Runs with PBEsol in the unnamed plane-wave code were carried out on InP (zinc blende) to find the share of P replaced by As that gives a lattice parameter a of 6.094 Å, within 0.010 Å. Only the settings 0, 25, 50, 75 and 100 % are available for the runs.

A first run was made at 25 %, giving 5.929 Å. This value is too low, and from a single run the direction of the correction cannot be told, so a second run was made at 75 %. It gave 6.035 Å. The direction of the last step was correct, but it did not go far enough. At 100 %, further on, 6.088 Å was obtained. As the target is reached within the tolerance, the search is stopped. Three runs were made in all.